Crystals that contain zinc: identification of a crystal with a specified longitudinal speed of sound

Task: among 12 crystals that contain zinc, find one with a longitudinal speed of sound of 7.93 km/s ± 0.10 km/s. Candidates are calculated one by one with PBE in Quantum ESPRESSO. From earlier calculations, the mean nearest-neighbour distance is available for every candidate. These values are tabulated below.

```
candidate             mean nearest-neighbour distance (Å)
Zn3CdSe4 (P-43m)                                   2.5152
RbKZn2F6 (Fm-3m)                                   2.2494
ZnSiN2 (R3m)                                       1.7891
LaZnPO (P4/nmm)                                    2.4376
Zn3Te2Se (P3m1)                                    2.5762
ZnO (zinc blende)                                  1.9992
ZnS (zinc blende)                                  2.3607
ZnSe (zinc blende)                                 2.4841
ZnTe (zinc blende)                                 2.6747
Zn4TeSe3 (P-43m)                                   2.5182
Zn4SiSnO8 (F-43m)                                  1.8995
LiZnN (half-Heusler)                               2.1289
```

Among crystals that contain zinc, earlier results indicate that a larger mean nearest-neighbour distance mostly goes with a lower longitudinal speed of sound. The choice of candidates was guided by this.

The first candidate is Zn3CdSe4. Its longitudinal speed of sound comes out as 4.08 km/s. Since the result is too low, Zn4SiSnO8 follows, its mean nearest-neighbour distance being smaller at 1.8995 Å. It gives 6.05 km/s. The value falls short of the target. A smaller mean nearest-neighbour distance is chosen, that of ZnSiN2 (1.7891 Å), giving 7.87 km/s. With this result the search ends, since this crystal is the one being looked for.